The exercise asked which of 10 films with (010) faces had a minimum direct gap of 1.797 eV, within 0.060 eV. The minimum direct gap was calculated with LDA in CP2K 2026.2, one candidate at a time. The mean nearest-neighbour distance of each candidate was already known from earlier calculations and is listed below.

\begin{tabular}{lrrr}
\hline
candidate & crystal structure & film & mean nearest-neighbour distance (Å) \\
\hline
NaNO2(010) & Imm2 & 8.1 Å & 1.5251 \\
SnPb4Se5(010) & R-3m & 8.6 Å & 2.7900 \\
KClO3(010) & – & 8 Å, O at the surface & 1.7309 \\
AlGa2N3(010) & Immm & 8.3 Å & 2.0415 \\
Zn3Hg2SeS4(010) & Imm2 & 5.9 Å & 2.3369 \\
CdAs(010) & Pbca & 7.8 Å & 2.5376 \\
Ge2TeS(010) & Cm & 10.0 Å & 2.4865 \\
Y2Al4Ga3N9(010) & – & 14 Å, Y at the surface & 1.9197 \\
Sn3Te2Se(010) & C2/m & 13.1 Å & 2.8620 \\
Ge2SnN4(010) & P2\_1/m & 8.0 Å & 1.8079 \\
\hline
\end{tabular}

The choice was guided by earlier results for films with (010) faces: among them, a larger mean nearest-neighbour distance mostly came with a smaller minimum direct gap.

The first candidate was CdAs(010), whose minimum direct gap came out as 0.703 eV. Since the value was below the target, the search moved to a smaller mean nearest-neighbour distance with AlGa2N3(010), at 2.0415 Å, which gave 1.638 eV. Treating the last two results as lying on a straight line suggested a mean nearest-neighbour distance of about 1.9571 Å, so Y2Al4Ga3N9(010), with 1.9197 Å, was calculated next, yielding 1.255 eV. Contrary to the rule of thumb, the value for Y2Al4Ga3N9(010) lay further from the target, which showed that mean nearest-neighbour distance alone did not decide the outcome. We continued. Since the value was below the target, the search moved to a smaller mean nearest-neighbour distance with Ge2SnN4(010), at 1.8079 Å, which gave 0.265 eV. The result for Ge2SnN4(010) moved away from the target, against the rule of thumb, so mean nearest-neighbour distance was not all that counted. The search went on. Since the value was below the target, the search moved to a smaller mean nearest-neighbour distance with NaNO2(010), at 1.5251 Å, which gave 1.772 eV. This crystal met the target within the tolerance, and the search ended after five runs.